## Which share of Ni replaced by Pt gives MnFeNi6 (Fm-3m) the mean nearest-neighbour distance we want?

I want the mean nearest-neighbour distance of MnFeNi6 (Fm-3m) to come to 2.4790 Å, within 0.0100 Å, and I search for the share of Ni replaced by Pt that achieves this with PBEsol calculations in the unnamed plane-wave code. Keep in mind that the calculations cover just 0, 33.3, 66.7, 83.3 and 100 %. Values in between were not computed.

Starting at 33.3 %, I obtain 2.5718 Å.

I am above the target and do not yet know in which direction to go. At 0 % I get 2.4752 Å. Close enough: the search finishes here, after two runs in total.